Target: a density of 5.825 g/cm³ for CdHgS2 (R3m), to within 0.006 g/cm³. Variable: biaxial strain in the (10-10) plane. Calculations: SevenNet-l3i5, SevenNet. Calculations are available only at -0.75, 0, +0.75 and +1.5 %.

The search begins at 0 % with a result of 5.863 g/cm³. It is known that stretching a crystal usually lowers its density. As the value so far is too high, the search continued with +1.5 %. The result was 5.788 g/cm³.

By a linear estimate from the two latest runs, the target lies at about +0.76 %. The run is made at +0.75 %, the nearest possible setting, and gives 5.825 g/cm³. This meets the target within the tolerance. No further runs were made.